Using PBEsol in GPAW 26.7.0, runs at several settings of the strain along [001] under uniaxial stress are made until the volume per atom of Fe2Ni2O (Cmmm) lies within 0.006 Å³ of 10.581 Å³. Calculations are available only at -1.5, -0.75, 0, +0.75 and +1.5 %.

We start at 0 %, which gives 10.566 Å³.

It is known that stretching a crystal usually gives it more volume. With the value so far too low, the search moves to +1.5 %, which yields 10.630 Å³.

The runs at 0 % and +1.5 % lie on either side of the target. At +0.75 %, between them, the value is 10.598 Å³.

Between the adjacent settings 0 % and +0.75 % the result crosses 10.581 Å³, but neither run is within the tolerance. Of the two, 0 % comes closest with 10.566 Å³. Interpolating linearly, the target would be reached near +0.35 %.